Calculations with SG4 in VASP are used to find at which strain along [001] under uniaxial stress the band gap of Nb2O5 (C2/m) comes to 1.979 eV, within 0.020 eV. All structures had first been relaxed using r2SCAN. Calculations can be done at -3, -2, -1 and 0 % only.

We start at 0 %. The result is 2.279 eV. The search started at an end of the range. That result is too high. The remaining settings all lie on one side. We run -2 % next and obtain 2.082 eV. A straight line through the last two runs reaches the target at about -3.0 %. The nearest available setting is -3 %. It gives 1.970 eV. That is close enough to 1.979 eV. No further runs are needed.